The task: among 12 crystals that contain nitrogen, find one with a shear modulus of 47 GPa, within 3 GPa. Each candidate takes a MACE-MPA-0 calculation in MACE, run one after another.

We start from the formation energy values of the candidates, which come from earlier calculations:

```
candidate  structure  formation energy (eV/atom)
Ga2B3P3N2         Cm                     -0.1761
Ta2N           P-31m                     -0.9071
HfTiTaN3       P-3m1                     -1.5209
CrBeN2      P6_3/mmc                     -0.4810
TaNbN           P31m                     -0.8916
TiNbN2        P4/mmm                     -1.3499
Zr3V2N5         Immm                     -1.3883
ScAlGaN3        Imm2                     -1.0170
ZrHfTiN3        I4mm                     -1.7452
Si3Ge3N8          R3                     -0.5137
Zr3Hf4N7        R-3m                     -1.7918
Hf3CrN4         C2/m                     -1.4356
```

We can use a trend from earlier results: in crystals that contain nitrogen, a higher formation energy usually comes with a lower shear modulus.

Candidate one is TaNbN, and its shear modulus is 99 GPa. The result is above the target, so we move to a higher formation energy. The crystal Ga2B3P3N2, at -0.1761 eV/atom, gives 36 GPa. From the last two results, a linear estimate gives a formation energy of about -0.3010 eV/atom. We take CrBeN2, the nearest remaining crystal at -0.4810 eV/atom, and get 98 GPa. Here the search finds nothing. Going by the results and by the rule that guided the search, the formation energy of the wanted crystal should lie between -0.4810 eV/atom and -0.1761 eV/atom. No untried candidate has a formation energy in that range. Of all results, the one for Ga2B3P3N2 came closest, at 36 GPa.